**Dependence of the mean nearest-neighbour distance of CdS (zinc blende) on the pressure**

Which pressure brings the mean nearest-neighbour distance of CdS (zinc blende) to 2.5430 Å, within 0.0020 Å, was established by successive PET-MAD-S 1.6 calculations with UPET. Only the settings 0, 1, 2 and 4 GPa can be examined, as the runs are restricted to these values.

Starting at 1 GPa, the calculation gives 2.5308 Å. Because pressure usually brings the atoms closer together, a result that is too low points to the side of the range where 0 GPa lies, and the run at that setting gave 2.5443 Å.

This lies within the tolerance, and the search ended there. Interpolated between the runs, the setting for exactly 2.5430 Å lies at about 0.10 GPa.